To find a crystal with a net spin moment per atom of 0.24 μB (within 0.04 μB) among 8 crystals of the WC type, I ran PBE calculations in CP2K, one candidate after another. From earlier calculations, the volume per atom of each candidate is as follows:

```
candidate  volume per atom (Å³)
VC                          9.4
AuIr                       16.1
AlCo                       12.3
CoMo                       13.4
TaCo                       14.6
TiAl                       16.7
FeCo                       11.4
CoPd                       13.5
```

Within crystals of the WC type, earlier results point to a smaller net spin moment per atom for those with a larger volume per atom in most cases, so I used that as a guide.

The first candidate was AlCo, with a net spin moment per atom of 0.37 μB. Too high, so I moved to a crystal with a larger volume per atom, namely CoMo (13.4 Å³), which gave 0.32 μB. A straight line through the last two results puts the target at a volume per atom of about 15.2 Å³. Of those left, TaCo comes nearest with 14.6 Å³, and it gave 0.47 μB. So TaCo broke the rule of thumb by moving away from the target, and the volume per atom isn't all that matters. The search carries on from here. With the result too high, I turned to AuIr, which has a larger volume per atom (16.1 Å³), and obtained 0.23 μB. So this is the crystal in question, and the search ended after four runs.